The question is which thickness of a hydrogen-capped film with (10-10) faces brings the minimum direct gap of Si (P6_3/mmc) to 0.9 eV, within 0.1 eV. Calculations with PBEsol in GPAW 26.7.0 answer it. The crystal structures were relaxed beforehand with PBE. Runs are available only at 6.7, 10, 13.3 and 16.7 Å.

The first run, at 10 Å, gives 0.7 eV.

This is below the target. To find which way to go, a second run follows at 16.7 Å. It gives 0.5 eV.

Wrong direction. The next run, at 6.7 Å, gives 1.0 eV.

This meets the target of 0.9 eV within tolerance, so no further runs are needed.